Determination of the strain along [11-20] under uniaxial stress at which SiGe11 (P3m1) attains a prescribed volume per atom

It is asked at which strain along [11-20] under uniaxial stress the volume per atom of SiGe11 (P3m1) reaches 23.67 Å³, within 0.02 Å³. The question is answered by calculations with PET-OMat-S in UPET. The settings open to calculation are restricted to -1.5, -0.75, 0, +0.75 and +1.5 %.

The search is begun at -1.5 %, where 23.34 Å³ is obtained. Because the current result is too low and stretching a crystal usually gives it more volume, the search proceeds to 0 %. The value found there is 23.58 Å³. A straight line through the last two runs reaches the target at about +0.56 %. The nearest available setting is +0.75 %, which gives 23.68 Å³. The tolerance is thereby met, and no further runs are needed.